Selecting a candidate by minimum direct gap from crystals of space group R3m

This memo reports a search among 11 crystals of space group R3m for one with a minimum direct gap of 0.951 eV, to within 0.070 eV. Candidates are calculated one after another with SCAN using VASP. The crystal structures had been relaxed with PBEsol before these calculations.

Each candidate's mean atomic mass is available beforehand, as listed here.

| candidate | mean atomic mass (u) |
|---|---|
| SnPbTeS | 121.4 |
| Cd5Te4Se | 115.1 |
| MgPbTeSe | 109.5 |
| TiSiC2 | 25.0 |
| AlIn3As4 | 83.9 |
| B2PN | 16.7 |
| MgZn4Te2Se3 | 77.8 |
| SnC | 65.4 |
| YAlB2N4 | 24.2 |
| Cd4Te3Se | 113.9 |
| AlBPN | 20.7 |

Guided by earlier results for crystals of space group R3m, where a higher mean atomic mass mostly came with a smaller minimum direct gap, the search picks candidates accordingly. The first candidate is Cd4Te3Se, and its minimum direct gap comes out as 0.668 eV. Next, AlIn3As4, picked for its lower mean atomic mass of 83.9 u because the last value was too low. It returns 0.360 eV. Contrary to the trend, AlIn3As4 moves the result away from the target. The search proceeds with mean atomic mass as a rough guide only. With the result too low, the search moves to SnC, whose mean atomic mass is 65.4 u, a lower value. It yields 0.933 eV. The crystal meets the requirement, so no further candidates are checked. Total: three runs.